This section searches for the biaxial strain in the (111) plane at which Fe3Ni (Cu3Au type) has a mean nearest-neighbour distance of 2.4310 Å, within 0.0040 Å. The runs use PBEsol in VASP 6.6.1. Results are available for -3.6, -2.4, -1.2 and 0 %, and nowhere in between.

At 0 %, the starting run gives 2.4631 Å. It is known that stretching a crystal usually moves its atoms apart. With the current value too high, the next setting is -2.4 %, and it gives 2.4040 Å. Drawing a straight line through the last two results puts the target near -1.3 %. The closest setting on offer, -1.2 %, gives 2.4335 Å. With the target of 2.4310 Å met within the tolerance, the search ends.